**Screening crystals of three elements for a given formation energy**

The question was which of these 14 crystals of three elements reaches a formation energy of -1.7873 eV/atom, give or take 0.1000 eV/atom. I worked through them one by one with PBE in Quantum ESPRESSO.

The table below lists the mean nearest-neighbour distance of each candidate, which I took from earlier calculations.

```
candidate                  mean nearest-neighbour distance (Å)
Zr2SiPb (Pmn2_1)                                          2.77
HfGeO3 (cubic perovskite)                                 2.22
TiFeO3 (R-3)                                              1.94
Hg5Te3Se2 (I-4m2)                                         2.80
Ba3Cd2As4 (C2/m)                                          2.92
B2SbAs (P-4m2)                                            2.16
YScO3 (Pnma)                                              2.13
Ba3SrPb4 (Cm)                                             3.40
RbAlF4 (P4/mbm)                                           2.01
SrZrN2 (R-3m)                                             2.38
Zr5C2N3 (C2/m)                                            2.30
MgGeO3 (I4/mcm)                                           1.95
Zn5Hg3O8 (Pm)                                             2.04
YAgSn (P6_3mc)                                            2.91
```

Among crystals of three elements, a larger mean nearest-neighbour distance has mostly gone with a higher formation energy in earlier results. I let that steer which candidate to try.

First up was Zr5C2N3, at -1.4706 eV/atom.

The result exceeded the target, and a candidate with a smaller mean nearest-neighbour distance was chosen, B2SbAs at 2.16 Å. This gave 0.2417 eV/atom.

B2SbAs went the wrong way, contrary to what I expected from its mean nearest-neighbour distance. So mean nearest-neighbour distance is only part of the picture, and I continued. Since the result was too high, the next candidate was chosen with a smaller mean nearest-neighbour distance. This was MgGeO3 (1.95 Å), which gave -1.8027 eV/atom.

So this is the crystal I was looking for, and I stopped after three runs.